A target estimated Vickers hardness among crystals that contain gallium

There are 10 crystals that contain gallium to choose from. We want one whose estimated Vickers hardness is 3.78 GPa, within 0.40 GPa, and we calculate one candidate at a time with MACE-MPA-0 in MACE. The formation energy of each candidate has been calculated before. These results are collected below.

```
candidate   structure  formation energy (eV/atom)
AlGaInN3           Cc                      -0.626
AlGaBN3        C222_1                      -0.882
GaB3SbAs3        Pmm2                       0.110
Ga2PN           P-4m2                      -0.234
Ga4InN5           I-4                      -0.397
Al4GaSb5          R3m                      -0.168
AlGa2P3          P3m1                      -0.496
Ga3AlAs4        P-43m                      -0.387
Al3GaSbAs3       Pmm2                      -0.353
Ga2In5Sb7         R3m                      -0.119
```

For crystals that contain gallium, earlier results suggest a pattern. Where the formation energy is higher, the estimated Vickers hardness is mostly lower. We let this guide the search. The first candidate is AlGaBN3, which gives 19.48 GPa. Too high. To bring the value down, we move to a higher formation energy. The next candidate is Ga2In5Sb7 with -0.119 eV/atom, and it gives 2.87 GPa. A straight line through the last two results puts the target at a formation energy of about -0.161 eV/atom. Of the crystals left, Al4GaSb5 comes nearest, with -0.168 eV/atom. It gives 3.82 GPa. This crystal meets the target of 3.78 GPa. The search took three runs.